Target volume per atom in crystals that contain indium

Which of 13 crystals that contain indium has a volume per atom of 26.373 Å³, within 0.700 Å³? The volume per atom is calculated with PET-OMat-S in UPET, one candidate at a time.

Each candidate's mean atomic mass is already available. The table shows it:

| candidate | structure | mean atomic mass (u) |
|---|---|---|
| GaInTeSe | P2/m | 98 |
| InAuTeS | I2_12_12_1 | 118 |
| In2Co3 | R-3m | 81 |
| Y2Al3InN6 | C2/m | 38 |
| GaInBN3 | P3m1 | 40 |
| GaIn4Sb2P3 | Imm2 | 87 |
| Ba4Y2ScInSe10 | Cm | 93 |
| Ga3In3As4P2 | Cm | 76 |
| InBC | P-6m2 | 46 |
| InB2Sb2As | Imm2 | 76 |
| InCo3NiCu3 | P-6m2 | 68 |
| InNi3 | I4/mmm | 73 |
| InTlAg2S4 | I-4 | 83 |

For crystals that contain indium, mean atomic mass and volume per atom mostly rise together in earlier results. A higher mean atomic mass thus points to a larger volume per atom. This rule is limited to crystals that contain indium.

For the first candidate, InAuTeS, the volume per atom is 29.330 Å³.

This is too high. The next candidate should have a lower mean atomic mass. GaInTeSe, at 98 u, gives 26.455 Å³.

The result matches the target within the tolerance. The search ends with this crystal after two runs.